The aim is to identify which of 11 crystals that contain hafnium has a band gap of 0.47 eV, to within 0.03 eV. The band gap is calculated with PBEsol in Quantum ESPRESSO 7.5, one candidate at a time. Structural relaxation had been carried out beforehand with PBE+D3(BJ), and the resulting structures were used without further change.

The mean atomic mass of each candidate is already known and is listed in the following table.

```
candidate   structure  mean atomic mass (u)
HfSn2S6          C2/m                    68
HfNCl            R-3m                    76
ZrHfTeSeS2       P3m1                    90
ZrHf3Se8        P-3m1                   105
HfSeS            P3m1                    97
Hf3SnTe8        P-3m1                   140
ZrHf3Se4S4       P3m1                    89
Zr3HfSe8        P-3m1                    90
HfS2        CdI2 type                    81
Hf2TeSe3        P-3m1                   120
ZrHfTe2Se2         Pm                   114
```

In selecting candidates, use is made of the observation, based on earlier results for crystals that contain hafnium, that a higher mean atomic mass is mostly associated with a smaller band gap.

As the first candidate, Hf2TeSe3 is calculated, yielding a band gap of 0.00 eV.

The result is below the target, which points to a crystal with a lower mean atomic mass. For ZrHf3Se8, with a mean atomic mass of 105 u, the value obtained is 0.15 eV.

Linear estimation from the two latest results indicates a mean atomic mass of about 73 u. Of those remaining, HfNCl (76 u) is the nearest, and it gives 2.18 eV.

The straight line defined by the last two results reaches the target at a mean atomic mass of approximately 100 u. The next calculation is therefore made for HfSeS, whose mean atomic mass of 97 u is closest, and gives 0.47 eV.

With this result, the crystal sought has been found, the target of 0.47 eV having been met after four runs.